Using PBEsol as run in VASP 6.6.1, calculations are performed for FeCoNi2B2 (Fmm2) at several values of the strain along [010] under uniaxial stress until its uniaxial stress lies within 0.60 GPa of 2.84 GPa. The calculations are possible at the settings -2.4, -1.2, +1.2 and +2.4 % and at no others.

Starting at -1.2 %, the calculation returns -3.35 GPa.

So far the value is too low. Since more stretching needs more tensile stress, the next setting should lie on the side that corrects this, and +2.4 % was chosen. It gave 5.72 GPa.

A linear estimate from the last two points puts the target at roughly +1.3 %. The next run is therefore made at +1.2 %, the nearest available setting, and gives 2.99 GPa.

This is within the tolerance, and the search ends here after three runs.